Candidates come from a set of 12 crystals that contain hafnium, and PET-OMat-S calculations in UPET 0.3.1 give the elastic constant C11 of each in turn until one reaches 278.7 GPa, within 10.0 GPa. The following table lists the formation energy for each candidate, taken from earlier calculations.

```json
[
  {"candidate": "HfCoNiRu (F-43m)", "formation energy (eV/atom)": -0.13},
  {"candidate": "HfN (rock salt)", "formation energy (eV/atom)": -1.81},
  {"candidate": "HfAg3 (Cu3Au type)", "formation energy (eV/atom)": 0.20},
  {"candidate": "HfTa2CrN4 (P3m1)", "formation energy (eV/atom)": -0.83},
  {"candidate": "Hf3Nb3SnSb (R3)", "formation energy (eV/atom)": -0.22},
  {"candidate": "HfTaNbC3 (I4mm)", "formation energy (eV/atom)": -0.74},
  {"candidate": "Hf5Al2C3 (R-3m)", "formation energy (eV/atom)": -0.80},
  {"candidate": "Hf3Sn3N8 (R3)", "formation energy (eV/atom)": -0.62},
  {"candidate": "ZrHf2TiC2N2 (P3m1)", "formation energy (eV/atom)": -1.22},
  {"candidate": "Zr2Hf2NbN5 (R-3m)", "formation energy (eV/atom)": -1.66},
  {"candidate": "HfNbMo2C2 (P3m1)", "formation energy (eV/atom)": -0.39},
  {"candidate": "HfVN2 (P-3m1)", "formation energy (eV/atom)": -1.15}
]
```

Earlier results for crystals that contain hafnium show that those with a higher formation energy mostly have a lower elastic constant C11. This guides the choice of the next candidate. The search begins with ZrHf2TiC2N2. Its elastic constant C11 comes out at 440.6 GPa. This is too high, so the next candidate has a higher formation energy: HfNbMo2C2, at -0.39 eV/atom. It gives 381.7 GPa. To bring the result down toward the target, we choose a higher formation energy: HfAg3 with 0.20 eV/atom, giving 110.6 GPa. We next calculate HfCoNiRu, whose formation energy of -0.13 eV/atom lies nearest to the estimate of about -0.17 eV/atom from a straight line through the last two results. It gives 162.8 GPa. The result lies below the target. We move to a lower formation energy and take Hf3Nb3SnSb (-0.22 eV/atom), which yields 171.9 GPa. The search closes without a result after five runs. To reach 278.7 GPa, the crystal needs formation energy between -0.39 eV/atom and -0.22 eV/atom, according to the results so far and the search rule. The untried candidates all fall outside that range. Of the computed crystals, HfNbMo2C2 gives the closest value, 381.7 GPa.